To see where the volume per atom of LaAsTe (Pnma) comes to 30.32 Å³ within 0.07 Å³, I varied the biaxial strain in the (001) plane and calculated each case with PET-OMat-S in UPET 0.3.1. Runs are possible only at 0, +1.2, +2.4 and +3.6 %.

The first calculation was at 0 %. It came out at 28.91 Å³. The last result was too low, and since stretching a crystal usually gives it more volume, +1.2 % was the sensible next setting. That run gave 29.37 Å³. A linear estimate from the two latest runs gives about +3.7 %. The nearest available setting is +3.6 %, and there the result was 30.27 Å³. That falls within the tolerance, so I did not need further runs. It took three runs in all.